## Biaxial strain in the (001) plane required for a given in-plane stress of KAlRu2O6 (Imm2)

Question: at which biaxial strain in the (001) plane does the in-plane stress of KAlRu2O6 (Imm2) reach −1.1 GPa, within 0.2 GPa? Calculations with MACE-MPA-0 in MACE are used to answer it. The available settings are restricted to -1, -0.5, +0.5 and +1 %.

Run 1 is made at +0.5 %. Result: 1.2 GPa.
−0.5 % is chosen next because the value so far is too high and more stretching needs more tensile stress. It gives −1.2 GPa.
This is within the tolerance of the target, and the search stops after two runs.